At which strain along [010] under uniaxial stress does PtGe (Pnma) reach a uniaxial stress of -2.16 GPa, within 0.20 GPa? This is determined by calculations with PBE in VASP. No runs are provided outside the set -2, -1, +1 and +2 %.

A first calculation at -1 % gives -1.09 GPa.
The current value is too high. Since more stretching needs more tensile stress, the next setting is -2 %, which gives -2.15 GPa.
The result matches -2.16 GPa within the tolerance. The search ends after two runs.